**A wanted electron affinity and where to find it among films with (001) faces that contain oxygen**

In this example we search 13 films with (001) faces that contain oxygen for an electron affinity of 5.76 eV, allowing 0.10 eV, and we calculate the electron affinity of one candidate at a time with LAK in VASP. Before these calculations were made, the crystal structures had been relaxed with a different method, PBE. The table below gives the band gap of every candidate, taken from earlier calculations.

```
candidate     crystal structure    film  band gap (eV)
ZrSnO4(001)            I4_1/amd   3.4 Å          0.932
LuNbO4(001)                P2_1  10.7 Å          2.851
SnO2(001)              I4_1/amd  15.6 Å          0.374
AlPO4(001)                 P2_1  13.5 Å          4.968
CdSnO3(001)                Pnma  11.1 Å          1.151
GeO2(001)              P4_12_12   9.1 Å          2.596
Ag2SO4(001)                Fddd  15.3 Å          1.667
NiWO4(001)                 P2/c   7.4 Å          1.857
SiO2(001)              P4_12_12   8.9 Å          3.987
TiO2(001)                  C2/m  12.7 Å          3.028
ZnWO4(001)                 P2/c  10.0 Å          3.647
ZnSn2O5(001)               Cmcm   5.2 Å          0.361
LuScO3(001)                C2/m   5.9 Å          4.038
```

Earlier results for films with (001) faces that contain oxygen show that those with a larger band gap mostly have a smaller electron affinity, and this guides our choice among the candidates.

For the first candidate, AlPO4(001), the electron affinity comes to 3.31 eV. Since the value is too low, the search turns to a smaller band gap, choosing LuNbO4(001) (2.851 eV). It gives 1.24 eV. The rule of thumb fails for LuNbO4(001), whose result lies further from the target, and this reminds us that the band gap is not the only influence. We carry on with the search. To raise the result, a candidate with a smaller band gap is selected: ZnSn2O5(001) (0.361 eV), giving 6.01 eV. The straight line through the two most recent results reaches the target at a band gap of about 0.492 eV. Choosing the nearest remaining crystal, SnO2(001) with 0.374 eV, we find 6.28 eV. Contrary to the rule of thumb, SnO2(001) took us further from the target, which shows that the band gap does not decide everything. The search goes on. As the last result is too high, we pick CdSnO3(001), whose band gap of 1.151 eV is larger, and find 5.79 eV. With this result inside the tolerance, we have found the crystal we were looking for.